Search among crystals that contain magnesium for a specified effective hole mass

The question is which of 10 crystals that contain magnesium has an effective hole mass of 0.30 mₑ, within 0.01 mₑ. Candidates were calculated one after another with GLLB-SC using GPAW. The crystal structures had previously been relaxed with LDA.

Earlier calculations have provided the band gap for each candidate. These values are given below.

```
candidate,band gap (eV)
Sr3MgPtO6 (R-3c),4.43
Mg2Zn3CdSe6 (P31m),2.78
MgHgS2 (R3m),1.91
MgPbSe2 (P3m1),2.05
MgCd2HgTe4 (Pm),1.30
Mg3Cd4HgTe8 (Pm),1.78
MgZn3Cd2Se6 (P31m),2.31
MgZnSe2 (R3m),3.10
Mg3Cd4HgS8 (Pm),2.79
MgPbTeSe (P3m1),1.84
```

Earlier results for crystals that contain magnesium show that those with a larger band gap mostly have a larger effective hole mass. This relation was used to guide the choice of candidates.

First, MgCd2HgTe4 was calculated, yielding an effective hole mass of 0.20 mₑ. Too low a result led to the choice of a crystal with a larger band gap, namely Mg3Cd4HgTe8 (1.78 eV), which yielded 0.30 mₑ. With this, the sought crystal was found after two runs in total.